### Search among crystals that contain cobalt for a crystal with the wanted maximum zone-centre phonon frequency without LO shift

Which of 15 crystals that contain cobalt has a maximum zone-centre phonon frequency without LO shift of 442.25 cm⁻¹, within 10.00 cm⁻¹? We calculate the maximum zone-centre phonon frequency without LO shift for one candidate at a time with r2SCAN in VASP.

The following table lists the mean nearest-neighbour distance for each candidate, taken from earlier calculations.

```
candidate     structure  mean nearest-neighbour distance (Å)
CoW           CsCl type                                2.598
AlCo          CsCl type                                2.444
CoMo               Pmma                                2.572
CoSi          CsCl type                                2.393
Co2Rh         CdI2 type                                2.508
CoNiSi4          P4/mmm                                2.300
FeCo3        Cu3Au type                                2.500
Co3Pt        Cu3Au type                                2.584
BeCo          CsCl type                                2.229
TaCo2Ir          P4/mmm                                2.626
ZrCoBi     half-Heusler                                2.678
ZrCo2       cubic Laves                                2.557
FeCo2Si         Heusler                                2.425
ScCo3B2          P6/mmm                                2.161
Co3IrSi4             R3                                2.323
```

Earlier results for crystals that contain cobalt show that those with a larger mean nearest-neighbour distance mostly have a lower maximum zone-centre phonon frequency without LO shift. This guides the choice of the next candidate.

For the first candidate, CoSi, the calculation yields a maximum zone-centre phonon frequency without LO shift of 294.48 cm⁻¹.

To bring the result up toward the target, we choose a smaller mean nearest-neighbour distance: BeCo with 2.229 Å, giving 547.66 cm⁻¹.

The last two results suggest, by a linear estimate, a mean nearest-neighbour distance of about 2.297 Å, so the next candidate is CoNiSi4 (2.300 Å). Its result is 437.23 cm⁻¹.

With this result, the crystal matches the target, and the search finishes.